**Finding the biaxial strain in the (001) plane that gives Cs2YAgCl6 (Fm-3m) the wanted in-plane stress**

At which biaxial strain in the (001) plane does the in-plane stress of Cs2YAgCl6 (Fm-3m) reach 0.78 GPa, within 0.09 GPa? I answer this question with PET-OMAD-S calculations in UPET 0.3.1. I can only run the calculation at the following settings: -2, -1, +1 and +2 %.

My first run is at −2 %. The result is −1.12 GPa. My result is too low at this point. Since more stretching needs more tensile stress, the next setting should be −1 %. It gives −0.51 GPa.

A linear estimate based on the last two runs gives about +1.1 %. Since +1 % is the nearest setting available, I run it and find 0.40 GPa. Fitting a straight line through the two latest runs, I estimate +1.8 %. At +2 %, the closest setting available, the value is 0.73 GPa. That meets the tolerance, and the search is complete.

To close, I list the runs described above in the table below, kept in the order in which I ran them.

<table>
<tr><th>strain (%)</th><th>in-plane stress (GPa)</th></tr>
<tr><td>−2</td><td>−1.12</td></tr>
<tr><td>−1</td><td>−0.51</td></tr>
<tr><td>1</td><td>0.40</td></tr>
<tr><td>2</td><td>0.73</td></tr>
</table>